Finding the biaxial strain in the (001) plane that gives AlCo (CsCl type) a wanted Fermi velocity

At which biaxial strain in the (001) plane does AlCo (CsCl type) have a Fermi velocity of 2.77 ×10⁵ m/s, within 0.01 ×10⁵ m/s? To find out, we run PBE calculations in VASP at several settings. Here the available settings are -2, -1, 0, +1 and +2 %, and results exist for no others.

We begin at 0 % and obtain 2.84 ×10⁵ m/s. The value is above the target, but one run alone does not show the direction, so we try -2 % next and obtain 2.93 ×10⁵ m/s. A straight line through the last two runs reaches the target at about +1.6 %. The nearest available setting is +2 %, which gives 2.69 ×10⁵ m/s. The linear estimate from the last two runs is about +0.7 %, so the next run is at the nearest available setting, +1 %. It gives 2.77 ×10⁵ m/s. The result agrees with 2.77 ×10⁵ m/s to within the tolerance, and no further runs are needed.